For CaF2 (fluorite), the share of Ca replaced by Sr was sought at which the lattice parameter a equals 5.6091 Å, within 0.0200 Å. The answer was obtained from PBEsol calculations in VASP. No runs can be made at settings other than 0, 25, 50, 75 and 100 %.

The search was started at 0 %, where 5.4265 Å was obtained. Since the first run already used an extreme setting and its value came out too low, the search could only continue in one direction. The next run was made at 25 %, which gave 5.5156 Å. By a linear estimate through the last two runs, about 51 % would be needed. At 50 %, the nearest setting available, 5.6012 Å was obtained. With this result the target of 5.6091 Å is reached within the tolerance, and the search was ended after three runs.

For reference, the runs are collected in the table below, in order of execution.

| share replaced (%) | a (Å) |
|---|---|
| 0 | 5.4265 |
| 25 | 5.5156 |
| 50 | 5.6012 |